We want to find the pressure at which Li2AlCuAs2 (R3m) has a volume per atom of 16.546 Å³, give or take 0.100 Å³. The runs use PET-OMat-S in UPET. The settings available for a run are 0, 2.5, 5 and 10 GPa, and nothing in between.

We start at 0 GPa and get 17.218 Å³. We know that pressure lowers the volume per atom. With the current value too high, the workflow steps to 2.5 GPa and obtains 16.497 Å³.

That is close enough to 16.546 Å³, and the search ends after two runs. An interpolation between the calculated points puts exactly 16.546 Å³ at around 2.33 GPa.